Choice of pressure for a required change in volume per atom in In3Cu5O4 (Cm)

This memo tracks a search on In3Cu5O4 (Cm). The pressure is varied until the change in volume per atom is -6.67 % within 0.20 %. All runs use PBEsol in VASP. Runs are possible at 1.5, 3, 4.5 and 6 GPa only.

First run, at 1.5 GPa: -1.94 %. Run one was made at an extreme setting and came out too high. That leaves settings on one side only. 4.5 GPa is next, with a result of -5.24 %. A linear estimate puts the target near 5.8 GPa. The run at 6 GPa, the nearest available, gives -6.75 %. That meets the target of -6.67 % within the tolerance. No further runs are needed.